**The biaxial strain in the (0001) plane at which MoSeS (P-3m1) reaches a chosen band gap**

We look for the biaxial strain in the (0001) plane that brings the band gap of MoSeS (P-3m1) to 0.532 eV, allowing a deviation of 0.006 eV. The runs are PBE+D3(BJ) calculations carried out in GPAW 26.7.0. Calculations are available only at 0, +1.2, +2.4 and +3.6 %, so the answer has to be chosen from among these settings.

A first calculation at 0 % yields 0.556 eV. We started at one end of the available settings, and the value there is too high. Only the settings on the opposite side can help, so the next run uses +2.4 % and yields 0.516 eV.

A straight line through the last two runs reaches the target at about +1.4 %. The nearest available setting is +1.2 %, which gives 0.531 eV. With this result inside the tolerance, the search is finished.

In order of execution, the runs just described are summarised below.

```
strain (%)  band gap (eV)
0                   0.556
2.4                 0.516
1.2                 0.531
```